This search covers 13 crystals that contain scandium. We seek an effective electron mass of 1.67 mₑ within 0.06 mₑ. Each candidate is calculated in turn with LDA in SIESTA. The band gap of the candidates, from earlier calculations, is listed below.

| candidate | structure | band gap (eV) |
|---|---|---|
| Y3Sc2Ga3N8 | Cm | 1.385 |
| ScGeSe2I | I-4m2 | 0.785 |
| Sc2Ge2O5 | P-3m1 | 0.867 |
| Sc2AlInN4 | P-4m2 | 1.910 |
| ScNbO4 | Cmmm | 2.012 |
| ScInBN3 | P3m1 | 1.079 |
| MgScTe2I | I-4m2 | 0.714 |
| ScNbSiGeO8 | I-4m2 | 3.105 |
| Sc2AlInN4 | P3m1 | 1.964 |
| YSc2InN4 | I-4m2 | 0.591 |
| ScAlIn2N4 | R3m | 1.469 |
| YScIn2N4 | R3m | 0.999 |
| SrSc2B2O7 | R32 | 4.500 |

Earlier results for crystals that contain scandium show that a larger band gap mostly goes with a larger effective electron mass. This guides the choice.

The first candidate is ScInBN3. Its effective electron mass comes out at 0.38 mₑ. Since the value is too low, we try ScNbSiGeO8. Its band gap of 3.105 eV is larger. The result is 2.09 mₑ. Since the value is too high, we try ScNbO4. Its band gap of 2.012 eV is smaller. The result is 0.79 mₑ. The search ended without a match. The results so far and the search rule place the wanted band gap between 2.012 eV and 3.105 eV. No untried candidate falls in that range. The closest result was that of ScNbSiGeO8, at 2.09 mₑ.